Search for the strain along [111] under uniaxial stress that brings the maximum zone-centre phonon frequency without LO shift of NaLiSiH6 (F-43m) to 1893 cm⁻¹, within 1 cm⁻¹, using PBE calculations in VASP. Only -0.5, 0, +0.5 and +1 % can be run, and nothing else is available.

Began at 0 % and got 1898 cm⁻¹.

The value is too high, but a single run gives no direction. Tried +1 % next and got 1892 cm⁻¹.

Inside the tolerance, so search finished. Total: two runs.